Using tblite 0.8.0 and GFN1-xTB, we sought the pressure at which the lattice parameter b of Ga4GeO8 (C2/m) comes to 3.008 Å, with a tolerance of 0.002 Å. We can run at 0, 3, 6 and 12 GPa and at no other setting.

At 0 GPa, the starting value is 3.033 Å. 6 GPa is run next, because the value is too high and pressure usually shortens the lattice parameters. It gives 3.008 Å. That matches 3.008 Å within tolerance, so the search stops here, after two runs.